Finding the biaxial strain in the (001) plane that gives SrZrC2I2 (Cm) the wanted volume per atom

Here's a search for the biaxial strain in the (001) plane at which SrZrC2I2 (Cm) has a volume per atom of 23.91 Å³ (tolerance 0.04 Å³). All runs are LDA, done in SIESTA. We can only run at 0, +0.8, +1.6 and +2.4 %, which means the closest match among those is the best we can report.

Starting at +0.8 %, the result is 23.39 Å³. As the value is too low and stretching a crystal usually gives it more volume, the search shifts to +2.4 %. That run gave 23.90 Å³. That's within the tolerance, so the search is done.